Which of 11 crystals of space group P4/mmm has a formation energy of −1.757 eV/atom, within 0.090 eV/atom? We calculated the formation energy with PBE in Quantum ESPRESSO, one candidate at a time. The following table gives the mean nearest-neighbour distance of the candidates, taken from earlier calculations.

| candidate | mean nearest-neighbour distance (Å) |
|---|---|
| PdPtW6 | 2.8140 |
| Ba2TiRuO6 | 2.1689 |
| SnPb3Te3S | 3.1024 |
| Pb2SeS | 3.0585 |
| GeSnTeS | 2.9464 |
| Sr2InAgO4 | 2.2115 |
| Fe2PdPt | 2.6896 |
| BaSrTi2S6 | 2.5930 |
| YScN2 | 2.3601 |
| Mn2FePt9 | 2.7594 |
| SrCaAl2O6 | 2.0538 |

Earlier results establish a tendency within crystals of space group P4/mmm: those with a larger mean nearest-neighbour distance mostly have a higher formation energy. The candidates were chosen with this in mind.

The calculation for SnPb3Te3S, taken first, gives −0.358 eV/atom. The value lies above the target. The next candidate, BaSrTi2S6, has a smaller mean nearest-neighbour distance of 2.5930 Å and gives −1.584 eV/atom. To lower the result, we selected a crystal with a smaller mean nearest-neighbour distance: Sr2InAgO4, at 2.2115 Å. Its calculation yields −1.780 eV/atom. The result lies within the tolerance, and this crystal is therefore the one sought.